The volume per atom of crystals that contain zirconium and the choice of a crystal

The task is to find which of 12 crystals that contain zirconium has a volume per atom of 10.9 Å³, within 0.2 Å³. The volume per atom is calculated with SevenNet-l3i5 in SevenNet 0.13.0, one candidate at a time.

Before any calculation, we have the mean atomic mass of each candidate, as listed below.

```
candidate   structure  mean atomic mass (u)
RbLaZrHfO6         Cm                  59.0
Zr3GeO8        I4/mmm                  39.5
ZrHfFe2Si2      P-62m                  72.9
ZrO2           Pca2_1                  41.1
CaSc2ZrO6         R32                  31.7
Ba2ZrRuO6       Fm-3m                  56.3
Zr2HfN3        I4/mmm                  67.2
ZrNbP            Pnma                  71.7
BaSc2ZrO6       I-42m                  41.4
Sr2ZrPbO6      P4/mmm                  57.0
BaSrZrPbO6      F-43m                  61.9
Ba2ZrMnO6      P4/mmm                  51.7
```

Earlier results for crystals that contain zirconium show that those with a higher mean atomic mass mostly have a larger volume per atom. This guides the choice of the next candidate. We begin with Zr2HfN3 and obtain 12.1 Å³. Too high. Following the rule of thumb, we choose RbLaZrHfO6, whose mean atomic mass of 59.0 u is lower, and find 14.6 Å³. Contrary to the rule of thumb, RbLaZrHfO6 lies further from the target. Evidently the mean atomic mass is not the whole story, and we continue. Since the value is too high, the next candidate is Zr3GeO8, with a lower mean atomic mass of 39.5 u. Its result is 10.9 Å³. The result meets the target of 10.9 Å³ within the tolerance, and this crystal is the one sought.